Selecting among crystals that contain zinc by minimum direct gap

The question is which of 9 crystals that contain zinc has a minimum direct gap of 0.8 eV, within 0.1 eV. The minimum direct gap is calculated with revPBE in VASP 6.6.1, for one candidate at a time. The crystal structures had been relaxed with PBEsol before these calculations. The table below lists the mean atomic mass of each candidate. These values are already known.

| candidate | structure | mean atomic mass (u) |
|---|---|---|
| Sc2ZnO4 | spinel | 31.33 |
| HfZn2PbO6 | R3 | 61.24 |
| HfZn2SiO6 | R3 | 43.33 |
| HfZn2GeO6 | R3 | 47.79 |
| ZnGa2O4 | spinel | 38.40 |
| HfZn2SnO6 | R3 | 52.40 |
| ZnIn2O4 | spinel | 51.29 |
| Sr2Zn3As2O2 | I4/mmm | 61.47 |
| ZnAl2O4 | spinel | 26.19 |

The choice is guided by earlier results. For crystals that contain zinc, those with a higher mean atomic mass mostly show a smaller minimum direct gap. First, ZnAl2O4 is calculated. The result is 4.2 eV. This is too high. So the next candidate should have a higher mean atomic mass. It is Sr2Zn3As2O2, with a mean atomic mass of 61.47 u. It gives 0.8 eV. This crystal fits. Two runs were made in all.